**Finding the biaxial strain in the (001) plane at which TiNbRu2 (Pmma) reaches a target density**

For TiNbRu2 (Pmma), we look for the biaxial strain in the (001) plane that brings the density to 9.225 g/cm³, allowing a deviation of 0.020 g/cm³, and we do so by running PBE calculations in VASP 6.6.1. We should keep in mind that runs are possible only at -2, -1, 0, +1 and +2 %.

Our first run is made at 0 % and returns 9.319 g/cm³. So far the result is too high. Physics tells us that stretching a crystal usually lowers its density, and following that hint we move to +1 %, where the value comes out at 9.228 g/cm³. This meets the target of 9.225 g/cm³ within the tolerance, which brings the search to an end.